## Screening crystals of four elements for a target effective hole mass

We look for a crystal among 13 crystals of four elements whose effective hole mass is 0.278 mₑ, to within 0.060 mₑ. Each candidate is calculated in turn, using LDA in SIESTA. The candidates and their band gaps, known from earlier calculations, are shown in the table below.

| candidate | structure | band gap (eV) |
|---|---|---|
| LiAl2AgTe4 | I-4 | 1.960 |
| GaAg2BiO4 | P-3m1 | 0.654 |
| Zn3CdSe4O12 | P-1 | 3.204 |
| Sc2InBiO6 | Cm | 2.102 |
| SrTiGaIr | F-43m | 0.368 |
| CuTeCN | P6_3mc | 1.516 |
| W3MoTe2Se6 | P3m1 | 0.496 |
| Cs3TaNb2O9 | P4mm | 1.433 |
| Ge3SnSe3S | Pm | 0.449 |
| MgPb5Se2S4 | Amm2 | 0.557 |
| Mg2ZnCdO4 | Pm | 1.484 |
| Ba3Sc2O5F2 | I4/mmm | 3.952 |
| SiGe2SnO8 | Cmm2 | 1.509 |

Earlier results for crystals of four elements show that those with a larger band gap mostly have a larger effective hole mass. This trend guides the choice of candidates. Candidate one is SiGe2SnO8. Its calculated effective hole mass is 1.350 mₑ. The value is above the target. The next candidate needs a smaller band gap. Ge3SnSe3S has 0.449 eV and gives 0.287 mₑ. This crystal meets the requirement. The search ends after two runs.